Calculations with PET-OMat-S+D3(BJ) in UPET serve to establish the pressure at which Li2P3 (C2/m) attains a density of 2.035 g/cm³, within 0.010 g/cm³. The available runs are restricted to the settings 0, 1.5, 3, 4.5 and 6 GPa.

The initial run is made at 4.5 GPa and gives 2.154 g/cm³.

It is known that pressure raises the density. With the present value too high, the appropriate next setting is 3 GPa, and it gives 2.099 g/cm³.

Drawing a straight line through the two most recent results gives about 1.3 GPa for the target. The run at 1.5 GPa, the nearest available setting, gives 2.039 g/cm³.

This lies within the tolerance, and the search is complete after three runs.